We seek the shear strain between [1-100] and [0001] at which Al5InN6 (P-3m1) attains a minimum direct gap of 3.476 eV, within 0.008 eV, using PBE+D3 calculations in PySCF. All structures had been relaxed beforehand at the LDA level. Calculations are, however, available only at 0, +1.8, +3.6 and +5.4 %, so the answer must be drawn from these settings alone.

The first run, at 0 %, gives 3.538 eV. At the extreme setting tried first, the value came out too high. This leaves only the settings on one side of it, and of these +1.8 % is the next to be tried, yielding 3.498 eV. A straight line through the last two runs reaches the target at about +2.8 %. The nearest available setting is +3.6 %, which gives 3.457 eV. No setting meets the requirement. The target of 3.476 eV lies between the results for +1.8 % and +3.6 %, which are neighbouring settings, but neither result is within the tolerance. The closer of the two is +3.6 %, with 3.457 eV. Linear interpolation between them reaches the target at about +2.8 %.